**Screening crystals of three elements for a given minimum direct gap**

Question: which of 9 crystals of three elements reaches a minimum direct gap of 5.434 eV, within 0.100 eV? Candidates are taken one by one and calculated with HSE06 in VASP 6.6.1. Before these calculations, the structures had been relaxed with PBE. Each candidate's mean atomic mass is known beforehand:

| candidate | mean atomic mass (u) |
|---|---|
| Ti3Sn3N8 (P-6) | 44 |
| Al2AsP (Cm) | 40 |
| LiMgH3 (R3c) | 7 |
| Be4TeO7 (F-43m) | 23 |
| Si3Ge3N8 (Pm) | 30 |
| Ga3As2P (I-4m2) | 65 |
| Zr3GeO8 (Amm2) | 40 |
| LuHS (P4/nmm) | 69 |
| In3Sb2P (I-4m2) | 103 |

Earlier results for crystals of three elements show that those with a higher mean atomic mass mostly have a smaller minimum direct gap. This guides the choice of the next candidate.

Candidate 1 is Ga3As2P. The calculation gives 1.484 eV. Below the target. Next is LiMgH3, with a mean atomic mass of 7 u, which is lower. The calculation gives 5.429 eV. That matches the target 5.434 eV within the tolerance, and the search ends after two runs.